### Worked example: choosing among crystals of space group Pm-3m by bulk modulus

Which of 8 crystals of space group Pm-3m has a bulk modulus of 280.5 GPa, to within 8.0 GPa? We calculate the bulk modulus for one candidate at a time, using PBEsol in the unnamed code.

Earlier calculations give the mean nearest-neighbour distance of each candidate, as listed in the table below.

| candidate | mean nearest-neighbour distance (Å) |
|---|---|
| Al4SbAs3 | 2.688 |
| Y3InN | 2.577 |
| Ti4C3N | 2.135 |
| Hf3VN4 | 2.218 |
| Ti3CrN4 | 2.087 |
| Al4Sb3As | 2.797 |
| Ba3InO | 2.933 |
| Lu4Se3S | 2.747 |

Earlier results for crystals of space group Pm-3m show that mean nearest-neighbour distance and bulk modulus mostly move in opposite directions, so that a larger mean nearest-neighbour distance tends to go with a smaller value of bulk modulus. We use this to guide the choice among the candidates.

Beginning with Ba3InO, we find 36.4 GPa. This is too low, so we turn to a crystal with a smaller mean nearest-neighbour distance: Ti4C3N, whose mean nearest-neighbour distance is 2.135 Å. It gives 278.1 GPa. This is the crystal we were looking for, and it took two runs to find it.